Finding the biaxial strain in the (100) plane at which Ga2O3 (C2/m) reaches a target band gap

For Ga2O3 (C2/m), which biaxial strain in the (100) plane brings the band gap to 2.025 eV, within 0.009 eV? We calculate it with PBEsol, using VASP. Any run has to use one of 0, +1, +2 and +3 %. Settings in between are not available.

The first run, at 0 %, gives 2.207 eV. The first run used an end of the available range and gave a value above the target. Only settings on one side remain, so +2 % is run next. It gives 2.090 eV. The linear estimate from the last two runs is about +3.1 %. The nearest setting we can use is +3 %: 2.028 eV. That is inside the tolerance. No further runs are needed.